## Tuning the density of Ta3Nb3CN5 (Cm) by biaxial strain in the (001) plane

This exercise finds the biaxial strain in the (001) plane giving Ta3Nb3CN5 (Cm) a density of 11.637 g/cm³, within 0.030 g/cm³. All runs are PBEsol calculations in VASP 6.6.1. Only the settings -1.6, -0.8, 0, +0.8 and +1.6 % are available for runs.

At 0 %, the first calculation yields 11.895 g/cm³. It is known that stretching a crystal usually lowers its density. The value so far is too high, so the next run uses +0.8 %, with a result of 11.770 g/cm³. From the last two runs, a linear estimate gives roughly +1.65 %. The nearest setting is +1.6 %, with a result of 11.644 g/cm³. This meets the target of 11.637 g/cm³ within the tolerance, and the search stops.